# Search for the biaxial strain in the (0001) plane that gives TiCrC2 (R-3m) the wanted strain normal to the plane

For TiCrC2 (R-3m), the biaxial strain in the (0001) plane was sought at which the calculated strain normal to the plane equals −0.982 % within 0.100 %. All runs used PET-MAD-S 1.6 in UPET 0.3.1. Runs are restricted to -1.6, -0.8, +0.8 and +1.6 %.

Starting at −0.8 %, the calculation yields 0.586 %. Given that a crystal that is stretched in a plane usually gets thinner across it, and that the value so far is too high, the next setting is +0.8 %. It gives −0.593 %. A linear estimate from the last two points puts the target near +1.33 %, so the next run is at +1.6 %, the closest available setting. It yields −1.214 %. Between the adjacent settings +0.8 % and +1.6 % the results enclose −0.982 % without either lying within the tolerance. A linear estimate between them gives about +1.30 %. The closest of the computed results is −1.214 %, obtained for +1.6 %.

For reference, the runs discussed above are summarized below in chronological order.

\begin{tabular}{lr}
\hline
strain (\%) & normal strain (\%) \\
\hline
-0.8 & 0.586 \\
0.8 & -0.593 \\
1.6 & -1.214 \\
\hline
\end{tabular}